We look for the pressure at which the density of MgZnO2 (R3m) equals 4.24 g/cm³, allowing a tolerance of 0.02 g/cm³. The answer comes from calculations with PBE in VASP. The data set covers the settings 0, 3, 6 and 12 GPa and no others.

A first calculation at 0 GPa yields 4.11 g/cm³. The value so far is too low. Since pressure raises the density, the next setting to try is 3 GPa, which gives 4.21 g/cm³. The direction was right but the step too short. A run further on, at 12 GPa, gives 4.47 g/cm³. Since the target falls between the values at 3 GPa and 12 GPa, we try 6 GPa, which lies between them, and obtain 4.30 g/cm³. Between 3 GPa and 6 GPa, two adjacent settings, the computed value passes 4.24 g/cm³, but neither result is within the tolerance. 3 GPa is the closer one, with 4.21 g/cm³. Interpolating linearly, the target would be reached at about 4.0 GPa.